**Search among crystals of space group Pa-3 for a target electronic permittivity**

This search determines which of 10 crystals of space group Pa-3 reaches an electronic permittivity of 18.778 within 0.200. The electronic permittivity is obtained with PBEsol in VASP, for one candidate per run. Earlier calculations give the following values of minimum direct gap for the candidates.

| candidate | minimum direct gap (eV) |
|---|---|
| MgSe2 | 1.746 |
| MgS2 | 2.507 |
| SiO2 | 4.354 |
| AlHO2 | 5.434 |
| MgH2 | 3.269 |
| PtP2 | 1.555 |
| MgO2 | 3.999 |
| GeN2 | 2.879 |
| MgF2 | 6.847 |
| ZnO2 | 2.285 |

In earlier results for crystals of space group Pa-3, crystals with a larger minimum direct gap mostly had a lower electronic permittivity, and this is used to direct the search.

1. Starting with MgH2, the calculation yields an electronic permittivity of 4.807.
2. Below target. Selecting a smaller minimum direct gap: PtP2, minimum direct gap 1.555 eV, result 18.689.

This is the crystal that was looked for. No further candidates are examined.